Using r2SCAN in VASP, we searched for the share of S replaced by Te at which Cu2HgGeS4 (I-42m) has a density of 5.69 g/cm³, within 0.08 g/cm³. Only 0, 25, 50, 75 and 100 % are available as settings for the runs.

A first calculation at 100 % yields 6.59 g/cm³.
The result of the first run was too high. That run used a setting at the end of the range, so only one side was left to search. With 50 %, the value was 6.18 g/cm³.
The value moved toward the target but did not reach it. The next run, at 0 %, gives 5.51 g/cm³.
The linear estimate is 13 %. The nearest setting we can use is 25 %. It gives 5.91 g/cm³.
The target of 5.69 g/cm³ lies between the results for 0 % and 25 %. These settings are neighbours. Neither result is within the tolerance, so the search ends without a match. The closest result, 5.51 g/cm³, came from 0 %. Interpolating linearly between the two gives about 11 %.